**Adjusting the biaxial strain in the (001) plane to set the strain normal to the plane of ZnSnAs2 (I-42d)**

Using HSE12s in VASP, we seek the biaxial strain in the (001) plane for which the strain normal to the plane of ZnSnAs2 (I-42d) comes to 0.751 %, allowing a tolerance of 0.100 %. Only the settings -1, -0.5, +0.5 and +1 % were available for the calculations, and any answer must be drawn from them.

A first calculation at −0.5 % gives 0.485 %. The value so far was too low. Because a crystal that is stretched in a plane usually gets thinner across it, the next run used −1 %, which gave 0.962 %. No setting reached the target. The neighbouring settings −1 % and −0.5 % bracket 0.751 %, but neither result falls within the tolerance. The closer of the two is −1 %, at 0.962 %, and a straight line between the two results reaches the target at about −0.78 %.